## Tuning the effective electron mass of Cs2TiCl6 (Fm-3m) by varying the pressure

Goal: the pressure at which Cs2TiCl6 (Fm-3m) has an effective electron mass of 2.02 mₑ, within 0.06 mₑ. Calculations with r2SCAN in VASP. Settings other than 0, 2, 4 and 6 GPa cannot be run.

Start at 0 GPa, giving 3.08 mₑ. Value too high at the extreme setting of the first run. That leaves settings on one side only. Next: 2 GPa, giving 2.53 mₑ. A straight line through the last two runs reaches the target near 3.9 GPa. The nearest available setting is 4 GPa, which gives 2.21 mₑ. The last two points, joined by a straight line, give about 5.2 GPa. Closest available is 6 GPa, giving 1.98 mₑ. The target of 2.02 mₑ is met within tolerance, so the search stops here.